Calculations with LDA in CP2K were used to establish at which strain along [1-100] under uniaxial stress the transverse strain of BN (P6_3/mmc) comes to 0.264 %, with a tolerance of 0.020 %. Runs can be carried out at -3, -1.5, +1.5 and +3 % and at no other settings.

An initial calculation at +1.5 % resulted in -0.125 %. It is known that a crystal that is stretched in one direction usually shrinks across it. Because the current value is too low, -1.5 % was chosen next, and it yielded 0.113 %. A linear estimate from the last two results places the target near -3.4 %. The closest available setting is -3 %, which gave 0.255 %. The required value of 0.264 % is reproduced within the tolerance. No further settings were tried.